The task: find the biaxial strain in the (001) plane at which FePt (P4/mmm) has an in-plane stress of 4.4 GPa, within 0.5 GPa. We use PBE in VASP for each run. Keep the available settings in mind. They are -1.6, -0.8, +0.8 and +1.6 %, and nothing in between.

First run: at -1.6 %, we get -5.7 GPa.

With the value too low, we look to what we know: more stretching needs more tensile stress. This points to -0.8 %, which gives -2.6 GPa.

Using a straight line through the last two runs, we expect the target near +1.01 %. The closest setting is +0.8 %, and it gives 2.2 GPa.

A straight line through the last two runs reaches the target at about +1.53 %. The nearest available setting is +1.6 %. It gives 4.1 GPa.

This is close enough to the target of 4.4 GPa, and we stop after four runs.